This memo describes a search for the thickness of a film with (10-10) faces at which HgSe (wurtzite) has an electron affinity of 5.08 eV, within 0.05 eV. Each run is a calculation with PBEsol in GPAW with local orbitals. Runs are possible at 3.8, 7.5, 11.3 and 15.1 Å and at no other setting.

The first run, at 7.5 Å, gives 4.69 eV.

The result is too low. To see which way to move, a second run is made at 3.8 Å, giving 4.21 eV.

The direction was wrong. A run on the other side, at 11.3 Å, gives 4.95 eV.

Going the same way, further than before, the run at 15.1 Å gives 5.11 eV.

With this result inside the tolerance, the search for 5.08 eV is complete after four runs.

For reference, all runs are collected in the following table in the order they were made.

```
thickness (Å)  electron affinity (eV)
7.5                              4.69
3.8                              4.21
11.3                             4.95
15.1                             5.11
```